The aim is to find the pressure at which the volume per atom of Zn2PbSbP (P4mm) reaches 25.40 Å³, within 0.10 Å³. Calculations with r2SCAN in VASP 6.6.1 answer this. The set of possible settings was limited to 0, 1, 2, 3 and 4 GPa.

A first calculation at 2 GPa returns 24.45 Å³. The value obtained so far is too low. Since pressure lowers the volume per atom, the search moves to 0 GPa. This run gives 25.46 Å³. This value meets the target of 25.40 Å³ within the tolerance. The search is complete.